Find, with r2SCAN in VASP, the strain along [0001] under uniaxial stress that gives Te (P3_121) a mean nearest-neighbour distance of 2.847 Å within 0.001 Å. Only the settings -1.2, 0, +1.2 and +2.4 % are available for runs.

First, at 0 %, the result is 2.833 Å.

Stretching a crystal usually moves its atoms apart. With the value too low, the search moves to +2.4 %, which gives 2.846 Å. The target of 2.847 Å is met within the tolerance, and the search stops here.